Searching crystals of space group C2 that contain selenium for a chosen volume per atom

The aim was to find, among 13 crystals of space group C2 that contain selenium, one whose volume per atom is 25.90 Å³ to within 0.40 Å³, calculating candidates one after another with PBE in VASP 6.6.1. The table gives the known mean atomic mass of every candidate.

```
candidate  mean atomic mass (u)
LiSe4                     64.56
Zn5BeSe6                  67.48
ZnSe4                     76.25
Zn2Be3Se5                 55.27
Se                        78.97
SeS                       55.52
Ga2SnSe                   84.28
InSe                      96.90
Be3CdSe4                  56.92
Mg3CdSe4                  62.65
Be4Se3                    38.99
Cd4SeS3                   78.10
Zn4Se3S                   66.31
```

Earlier results for crystals of space group C2 that contain selenium show that those with a higher mean atomic mass mostly have a larger volume per atom, which guides the choice among these candidates.

The first candidate is Be4Se3, whose volume per atom comes out as 18.19 Å³.

This is too low, so we turned to a crystal with a higher mean atomic mass: Zn5BeSe6, whose mean atomic mass is 67.48 u, gives 22.53 Å³.

A straight line through the last two results puts the target at a mean atomic mass of about 89.60 u. Of the remaining candidates, Ga2SnSe (84.28 u) comes nearest, and it gives 28.20 Å³.

The last two results, taken on a straight line, call for a mean atomic mass near 77.47 u, and the best match remaining, Cd4SeS3 with 78.10 u, gives 27.05 Å³.

Joining the last two results by a straight line suggests a mean atomic mass of roughly 71.92 u. The closest remaining candidate is ZnSe4, at 76.25 u, which yields 26.02 Å³.

ZnSe4 gives 26.02 Å³, which meets the target of 25.90 Å³ after five runs.